### Screening crystals of space group P-62m for a target elastic constant C12

Out of 10 crystals of space group P-62m, the goal is one with an elastic constant C12 of 114.2 GPa, within 8.0 GPa. Candidates are calculated one after another with PBEsol in GPAW.

Earlier calculations give the following formation energies for the candidates:

```
candidate    formation energy (eV/atom)
W6Si2Ge                           0.040
NaSrSb                           -0.844
BaCl2                            -2.631
LiY3Te2S3                        -1.300
Ti3Nb3SiGe2                      -0.660
Ti3Ta3SiGe2                      -0.580
Ta2VN3                           -1.279
Ta2NbP3                          -1.051
LiY3Se2S3                        -1.479
TiWGe                            -0.307
```

Among crystals of space group P-62m, a higher formation energy has mostly gone together with a higher elastic constant C12 in earlier results, and we can use that to pick candidates.

The calculation for Ti3Ta3SiGe2, the first candidate, gives 123.4 GPa. The result is above the target, so I moved to a crystal with a lower formation energy, namely Ti3Nb3SiGe2 (-0.660 eV/atom). That gives 119.0 GPa. So this crystal is the one, found after two runs.